At which biaxial strain in the (001) plane does the phonon-limited hole mobility at 300 K in the strained plane of PbTiO3 (P4mm) come to 89 cm²/(V s), to within 2 cm²/(V s)? This is answered here by PBEsol calculations using Quantum ESPRESSO 7.5. For the mobility, the bands were fitted to HSE06 in VASP, and the electron–phonon couplings come from a GGA in Quantum ESPRESSO. No settings other than -3, -2, -1 and 0 % are available for runs.

The initial run is carried out at -2 % and gives 81 cm²/(V s). As the result is too low and a single run does not indicate the direction, a second calculation is performed at -1 %, yielding 85 cm²/(V s). A straight line through the last two runs reaches the target at about 0.0 %. The nearest available setting, 0 %, gives 94 cm²/(V s). The results for -1 % and 0 %, two adjacent settings, bracket the target of 89 cm²/(V s), yet neither lies within the tolerance, so no setting can be given. Of the two, -1 % comes closest, with 85 cm²/(V s). The target is reached at about -0.6 % when a straight line is drawn between the two results.